PBEsol calculations in GPAW 26.7.0 are used to find, among 12 crystals of space group P4mm, one with a mean nearest-neighbour distance of 2.4496 Å. A result within 0.0300 Å counts as a match. Candidates are calculated one by one. The mean atomic mass is available for all candidates before the search. The list follows.

```
candidate    mean atomic mass (u)
ZnSn2Pb3Se6                   117
MoTeO6                         40
Li4Fe4BiAs3                    57
Ba2HfTiO6                      60
AlFeCoNi                       50
Mn2AlGaGe2                     59
Cu2AgPt                       108
SrHfSb2Te2                    127
AlNiCuMo                       61
GeSnTeS                        88
TiNbCu2                        67
YTaCu2Si4                      64
```

The choice is guided by earlier results for crystals of space group P4mm. In these, a higher mean atomic mass mostly comes with a larger mean nearest-neighbour distance.

Starting with TiNbCu2 gives 2.5828 Å. Too high. Li4Fe4BiAs3 is chosen next for its lower mean atomic mass of 57 u. The result is 2.4785 Å. That is close enough to 2.4496 Å. This crystal is the one looked for.